A search over films that contain selenium for a given surface energy

We search 10 films that contain selenium for one whose surface energy equals 0.305 J/m² within 0.007 J/m². Each candidate requires a calculation with PBE, carried out in GPAW 26.7.0.

The following table gives the mean nearest-neighbour distance of the candidates, as obtained in earlier calculations.

| candidate | crystal structure | film | mean nearest-neighbour distance (Å) |
|---|---|---|---|
| Cd4SeS3(010) | Cm | 4.2 Å | 2.490 |
| Y2Se2S(11-20) | P-6m2 | 8.8 Å | 2.696 |
| ZnSe2(110) | Pa-3 | 9.0 Å | 2.449 |
| Ga2Se3(010) | Cc | 12.0 Å | 2.401 |
| BiSeI(010) | Pnma | 4.2 Å | 2.750 |
| CuSeS(100) | Pca2_1 | 12.0 Å | 2.284 |
| Rb2Se(111) | antifluorite | 13.8 Å | 3.508 |
| CuBiSeO(100) | P4/nmm | 4.0 Å | 2.245 |
| Cd3Te2Se(010) | Imm2 | 20.6 Å | 2.730 |
| Zn2CdSeS2(100) | Imm2 | 4.0 Å | 2.323 |

Earlier results for films that contain selenium show that those with a larger mean nearest-neighbour distance mostly have a lower surface energy. This guides the choice of the next candidate.

Starting with ZnSe2(110), the surface energy is found to be 0.274 J/m². Too low. We move to a smaller mean nearest-neighbour distance and take Ga2Se3(010), whose mean nearest-neighbour distance is 2.401 Å. The result is 0.305 J/m². Since this is within the tolerance, this crystal is the one that was looked for.